This search covers 12 sheets that contain chlorine. The goal is an ionisation energy of 4.1 eV, within 0.1 eV. Each candidate is calculated in turn with HSE06@PBE in GPAW 26.7.0. Geometries were taken from a PBE+D3(BJ) relaxation done beforehand.

Previously calculated values of the band gap are shown below. Each row is one candidate.

| candidate | form | band gap (eV) |
|---|---|---|
| GaTeCl | single layer | 3.05 |
| CaMgCl4 | 2 layers | 6.85 |
| Li2ReCl6 | 2 layers | 2.83 |
| Cd2HgCl6 | 2 layers | 4.03 |
| ZrCl2 | 2 layers | 1.44 |
| Re3Se4Cl | single layer | 1.82 |
| ZnCl2 | 3 layers | 5.43 |
| MgZnCl4 | single layer | 6.06 |
| LiBiCl4 | 2 layers | 3.80 |
| LuYCl6 | 2 layers | 6.50 |
| ZrSnN2Cl2 | 2 layers | 2.58 |
| AlCl3 | single layer | 7.02 |

Among sheets that contain chlorine, a larger band gap usually goes with a higher ionisation energy. The search uses this to pick the next candidate. For LiBiCl4, the first candidate, the ionisation energy is 8.1 eV. The last result is too high. A smaller band gap should help, so ZrCl2 (1.44 eV) is calculated. It gives 4.1 eV. This matches the target of 4.1 eV within the tolerance. The search ends with this crystal.